Share of Bi replaced by Sb as a means of setting the lattice parameter a of Bi2Te3 (C2/m)

The question taken up next concerns Bi2Te3 (C2/m): which share of Bi replaced by Sb gives it a lattice parameter a of 7.5482 Å, to within 0.0100 Å? It is settled by calculations with PBE+D3(BJ) in VASP 6.6.1. Calculations are available at 0, 25, 50, 75 and 100 % and at no other settings.

The first run, at 50 %, gives 7.5026 Å. Because one result cannot indicate the direction, and this one lies below the target, a second point at 100 % is calculated. It comes out at 7.3976 Å. A linear estimate from the last two results puts the target near 28 %. The closest setting that can be used is 25 %, where the result is 7.5478 Å. The target of 7.5482 Å is thereby met within the tolerance, after three runs in all.